What biaxial strain in the (0001) plane brings the minimum optical phonon frequency of Al2O3 (R-3c) to 262 cm⁻¹, within 1 cm⁻¹? This was settled by calculations with rigid-ion Morse, using LAMMPS. The settings at which runs are possible are limited to -1.5, -0.75, 0, +0.75 and +1.5 %.

The first run, at 0 %, gave 257 cm⁻¹.

Too low a value was obtained, and one run does not show which way to go. A second run at −0.75 % gave 263 cm⁻¹. The target of 262 cm⁻¹ is met within the tolerance, so no further runs were needed.